Calculations with PBEsol (VASP 6.6.1) are used to find the pressure that brings the lattice parameter c of WMoN2 (P3m1) to 11.3952 Å, within 0.0020 Å. Calculations are available only at the following settings: 0, 2, 4 and 6 GPa.

Starting at 0 GPa, the calculation returns 11.4112 Å. The result so far is too high. Given that pressure usually shortens the lattice parameters, 4 GPa is chosen next and yields 11.3791 Å. Taking the last two results as linear gives about 2.0 GPa for the target. The nearest available setting is 2 GPa, with 11.3949 Å. With this result inside the tolerance, the search concludes after three runs.

For reference, the full set of runs is tabulated below in order of execution.

```
pressure (GPa)    c (Å)
0               11.4112
4               11.3791
2               11.3949
```